The question is at which share of Ba replaced by Sr the mean nearest-neighbour distance of Ba2HgBi2 (Ibam) reaches 3.143 Å, within 0.003 Å. Calculations with PBEsol in VASP provide the answer. Calculations are available only at 0, 25, 50, 75 and 100 %, so the search is confined to these settings.

At 0 %, the initial run yields 3.159 Å. With the first run placed at one end of the range of settings and its result too high, the remaining candidates all lay on one side, and the following run, at 50 %, gave 3.128 Å.

From the last two runs, a linear estimate puts the target at roughly 26 %. The closest setting that can be used is 25 %, where the value is 3.144 Å. This lies within the tolerance, and the search ended there.